### Which biaxial strain in the (010) plane gives the target density for Si10GeSn (Cm)

I searched for the biaxial strain in the (010) plane that gave Si10GeSn (Cm) a density of 3.087 g/cm³ within 0.007 g/cm³, calculating each setting with MACE-MPA-0 in MACE. Runs were possible at -3.6, -2.4, -1.2 and 0 % and at no other settings.

I started at 0 %, which gave 2.997 g/cm³. Since stretching a crystal usually lowers its density and the current value was too low, the next run went to -1.2 %. That run gave 3.045 g/cm³. Drawing a straight line through the last two results put the target at roughly -2.3 %, so I ran the closest available setting, -2.4 %. It gave 3.091 g/cm³. So the answer was -2.4 %, where the value came out at 3.091 g/cm³. In total the search needed three runs.